I searched for the pressure that gave Zr3TiO8 (P-4m2) a lattice parameter a of 3.564 Å within 0.002 Å, calculating each setting with MACE-MPA-0 in MACE 0.3.16. The calculations could only be run at 0, 2, 4 and 6 GPa.

My first run was at 0 GPa. It gave 3.591 Å.

The result so far was too high, and pressure usually shortens the lattice parameters. That pointed to 4 GPa as the next setting, which gave 3.570 Å.

From a linear estimate based on the last two runs, the target lay at about 5.1 GPa. I used 6 GPa, the nearest setting available, and got 3.560 Å.

The search ended without a match. 3.564 Å lay between the results for the neighbouring settings 4 GPa and 6 GPa, yet both missed it by more than the tolerance. I reported 6 GPa, which gave 3.560 Å, as the closest. Linear interpolation between the two put the target at roughly 5.2 GPa.

The runs described above, in the order they were made, were as follows:

```
pressure (GPa)  a (Å)
0               3.591
4               3.570
6               3.560
```